Among 9 films with (001) faces, we search for one whose ionisation energy equals 4.8 eV to within 0.1 eV. Each candidate is calculated in turn with LDA in PySCF 2.15.1. All calculations start from crystal structures that were first relaxed with PBEsol. As a starting point, the following table gives the band gap of each candidate, taken from earlier calculations.

```
candidate,crystal structure,film,band gap (eV)
EuPb2S3(001),–,"9 Å, Pb at the surface",0.305
KCl(001),–,"12 Å, K at the surface",4.861
RuP4(001),P-1,18.6 Å,0.374
LiCl(001),rock salt,12.8 Å,5.881
CsCl(001),rock salt,13.8 Å,4.482
SnSe(001),rock salt,8.9 Å,0.174
PbSe(001),rock salt,12.2 Å,0.822
PbTe(001),rock salt,9.7 Å,0.759
KTlCl2(001),–,"12 Å, Tl at the surface",2.908
```

For films with (001) faces, earlier results indicate that the ionisation energy is mostly higher where the band gap is larger. This relation helps in choosing which candidate to try. The search starts with KTlCl2(001), whose ionisation energy is found to be 5.6 eV. As the value is too high, the next candidate should have a smaller band gap. For PbSe(001), with 0.822 eV, the calculation gives 4.7 eV. That crystal meets the target within the tolerance, so the search concludes here, having taken two runs.